We sought the biaxial strain in the (001) plane at which the volume per atom of Mg2Zn3CdO6 (Pmmm) reached 10.803 Å³ to within 0.020 Å³, using PET-OMat-S calculations in UPET. The available runs covered -1.6, -0.8, 0, +0.8 and +1.6 % and no other settings.

We started at −0.8 %, which gave 10.589 Å³. So far the value had been too low. As stretching a crystal usually gives it more volume, the search continued at +0.8 %, where the result was 10.804 Å³. This was within the tolerance, and the search ended after two runs.